## Search over strain along [1-100] under uniaxial stress for a target maximum zone-centre phonon frequency without LO shift of ZrSe2 (CdI2 type)

Runs with LDA in SIESTA 5.4.2 were carried out on ZrSe2 (CdI2 type) to find the strain along [1-100] under uniaxial stress that gives a maximum zone-centre phonon frequency without LO shift of 252.26 cm⁻¹, within 0.50 cm⁻¹. Calculations can be carried out only at the following settings: -2, -1, 0 and +2 %.

A first run was made at 0 %, giving 250.03 cm⁻¹. The result is too low. Since one run does not show which way to go, a second run was made at -1 %, giving 252.57 cm⁻¹. The tolerance is met, so the search is ended here.